### Crystals of space group Cmmm that contain aluminium screened for a target formation energy

Task: among 10 crystals of space group Cmmm that contain aluminium, find one with a formation energy of -0.483 eV/atom ± 0.100 eV/atom. Candidates are calculated one by one with MACE-MPA-0 in MACE. For reference, the mean nearest-neighbour distance of each candidate, known from previous calculations, is tabulated here.

```
candidate,mean nearest-neighbour distance (Å)
TiAl2,2.72
Al4CoPtRh2,2.55
Al4CoPtRu2,2.56
TaAlCu,2.74
Cr2AlB2,2.03
Sc2Al3BiO9,1.94
ScTaAl2O7,1.94
TaAl2,2.73
Al7Cu,2.73
Ta3AlC4,2.20
```

Previous results show that, for crystals of space group Cmmm that contain aluminium, the mean nearest-neighbour distances and formation energies mostly rise together: a larger mean nearest-neighbour distance goes with a higher formation energy. The choice was made accordingly.

1. The first candidate is Al4CoPtRu2. Its formation energy comes out as -0.767 eV/atom.
2. Since the result is too low, TiAl2 follows, its mean nearest-neighbour distance being larger at 2.72 Å. It gives -0.430 eV/atom.

The crystal sought is therefore this one. No further candidates were examined.